In this exercise, the biaxial strain in the (001) plane is varied until the in-plane stress of BeNi (CsCl type) equals -2.2 GPa within 0.5 GPa. The values are calculated with PET-MAD-S 1.6 using UPET. Runs may be carried out at -1.6, -0.8, +0.8 and +1.6 %, and at no other settings.

A first calculation at +0.8 % gives a value of 2.5 GPa. Because more stretching needs more tensile stress, a result that is too high tells us on which side of the current setting to look. The next run uses -0.8 % and yields -2.2 GPa. The result therefore meets the target within the tolerance. In total, two runs were needed.